### Selection of crystals that contain bismuth by formation energy

This search looked among 10 crystals that contain bismuth for one with a formation energy of -2.32 eV/atom, within 0.10 eV/atom. Candidates were calculated one after another using r2SCAN in VASP.

The table below lists the mean nearest-neighbour distance of the candidates, taken from earlier calculations.

```
candidate	mean nearest-neighbour distance (Å)
CdSnBiSb (I2_12_12_1)	2.8516
Tl2SnBiAsS6 (P3)	2.5552
Cs2RbBiF6 (Fm-3m)	2.5391
Ag3Bi2PSe6 (P-3m1)	2.8284
Sn2Bi2Se5 (Cm)	2.8057
NaBiO3 (R3c)	2.1324
Sr2RuBiO6 (Fm-3m)	2.1801
InPd6BBi (P-6)	2.5222
Sc2AlBiO6 (P-6m2)	2.0385
GaBi3Br3 (Pm-3m)	3.0499
```

Candidates were chosen using a trend seen in earlier results for crystals that contain bismuth, where a larger mean nearest-neighbour distance mostly came with a higher formation energy.

The search began with InPd6BBi, whose formation energy came out as -0.29 eV/atom.

To bring the value down, a smaller mean nearest-neighbour distance was needed. Sc2AlBiO6, with a mean nearest-neighbour distance of 2.0385 Å, came next and gave -2.79 eV/atom.

From the last two results, a straight line pointed to a mean nearest-neighbour distance of about 2.1294 Å. The remaining crystal closest to this was NaBiO3, with 2.1324 Å. Its result was -1.27 eV/atom.

No crystal was found. Over three runs, the computed values, together with the search rule, narrowed the expected mean nearest-neighbour distance to the range from 2.0385 Å to 2.1324 Å. No untried candidate lay in this range. The closest computed value was -2.79 eV/atom, for Sc2AlBiO6.